## Search over the share of Cd replaced by Zn for a target maximum zone-centre vibration frequency in Cd4Te2SeS (Amm2)

The target is a maximum zone-centre vibration frequency of 416.72 cm⁻¹ ± 2.00 cm⁻¹ for Cd4Te2SeS (Amm2). The share of Cd replaced by Zn is varied and each setting is evaluated with Stillinger-Weber in LAMMPS. Calculations are available only at the following settings: 0, 25, 50, 75 and 100 %.

An initial run at 75 % gives 409.64 cm⁻¹.
This is below the target. A second run at 100 % establishes the direction and gives 415.59 cm⁻¹.
This meets the target of 416.72 cm⁻¹ within tolerance, and the search stops.